We search 11 crystals of space group P3m1 for a minimum direct gap of 0.878 eV, allowing a deviation of 0.060 eV. The calculations, one candidate at a time, use PBE in GPAW. For each candidate we already know the mean atomic mass, as listed below.

| candidate | mean atomic mass (u) |
|---|---|
| AlGa5N6 | 38.30 |
| CuAuI2 | 128.58 |
| Ge2Sn4Te5Se | 111.42 |
| MgZn2Hg3S6 | 79.10 |
| Mg3HgSe2S2 | 61.95 |
| Al5Ga3As8 | 58.97 |
| MgZn7O8 | 38.12 |
| Zn5CdSeS5 | 56.55 |
| Zn3HgS4 | 65.62 |
| Mg4Te3Se | 69.87 |
| AlInP2 | 50.94 |

For crystals of space group P3m1, earlier results suggest that a higher mean atomic mass mostly goes with a smaller minimum direct gap. This trend helps us decide which candidate to try next.

1. The calculation for Ge2Sn4Te5Se, our first candidate, yields 0.409 eV.
2. Because the value is below the target, we look for a lower mean atomic mass and take MgZn2Hg3S6 (79.10 u). Its result is 0.338 eV.
3. Against our expectation, the result for MgZn2Hg3S6 moved away from the target, a reminder that the mean atomic mass is only a rough guide. The search continues. Because the value is below the target, we look for a lower mean atomic mass and take AlInP2 (50.94 u). Its result is 1.468 eV.
4. A straight line through the last two results puts the target at a mean atomic mass of about 65.64 u. Nearest remaining: Zn3HgS4 (65.62 u), which gives 0.828 eV.

This crystal is therefore the one we were looking for, and the search ends here.